At what biaxial strain in the (010) plane does the volume per atom of NaO (Immm) come to 13.644 Å³, within a tolerance of 0.030 Å³? Calculations with PBE in VASP 6.6.1 are used to find out. For this question the available runs cover -3.6, -2.4, -1.2 and 0 % only.

The first run, at -1.2 %, gives 13.416 Å³.
Given that stretching a crystal usually gives it more volume, a result that is too low calls for a move toward 0 %. The run there gives 13.644 Å³.
The value is close enough to the target of 13.644 Å³, which ends the search after two runs.